### Search of crystals of two elements for a given mean nearest-neighbour distance

Which of 10 crystals of two elements has a mean nearest-neighbour distance of 2.7278 Å, within 0.0400 Å? The mean nearest-neighbour distance is calculated with r2SCAN in the unnamed plane-wave code, one candidate at a time.

Known mean atomic mass of the candidates:

| candidate | mean atomic mass (u) |
|---|---|
| Si5C7 (Cm) | 18.71 |
| TiAl3 (Cmmm) | 32.20 |
| SiC (Amm2) | 20.05 |
| Sc2S3 (C2/m) | 37.22 |
| TiMo2 (I4/mmm) | 79.92 |
| Al3O4 (Imma) | 20.71 |
| Mg7Zn (P-6m2) | 29.44 |
| In2Cu (I4/mcm) | 97.73 |
| SnS (Pnma) | 75.38 |
| SiC2 (P3m1) | 17.37 |

For crystals of two elements, earlier results link a higher mean atomic mass mostly to a larger mean nearest-neighbour distance. The search uses this to choose candidates. For In2Cu, the first candidate, the mean nearest-neighbour distance is 2.7685 Å. This is too high, so a crystal with a lower mean atomic mass comes next: TiMo2, with 79.92 u. It gives 2.6942 Å. The value falls inside the tolerance, so the search stops with this crystal.